### Finding the biaxial strain in the (0001) plane that gives AlN (wurtzite) the wanted minimum direct gap

We want the biaxial strain in the (0001) plane at which AlN (wurtzite) has a minimum direct gap of 6.0 eV, within 0.1 eV. The calculations for this are done with G0W0@PBEsol in VASP 6.6.1. A different method, PBEsol, was used earlier to relax the crystal structures. One practical point before we go on: calculations can be done only at -2, -1, 0, +1 and +2 %.

We start at 0 % and get 5.8 eV. The result is too low, but a single run does not show which way to move. A second run at +2 % gives 5.4 eV.

If we draw a straight line through the last two results, it hits the target at about -1.0 %. We run the nearest available setting, -1 %, and get 6.0 eV. That is close enough to the target of 6.0 eV, so the search stops here after three runs.